I want the strain along [0001] under uniaxial stress at which LiBS2 (P3m1) has a mean nearest-neighbour distance of 1.9444 Å, to within 0.0006 Å. The runs are LDA calculations in Quantum ESPRESSO. The settings available to me are -2, -1, 0, +1 and +2 %, and no others.

First run at 0 %: 1.9457 Å.

Stretching a crystal usually moves its atoms apart. With the current value too high, that points me to -2 %, and the run there gives 1.9401 Å.

Since the target falls between -2 % and 0 %, the next run is at -1 %, which gives 1.9429 Å.

I end the search without a match. 1.9444 Å lies between the results for -1 % and 0 %, which are neighbours, yet both miss by more than the tolerance. 0 % comes nearest with 1.9457 Å. Interpolating linearly between them, I would expect 1.9444 Å at about -0.5 %.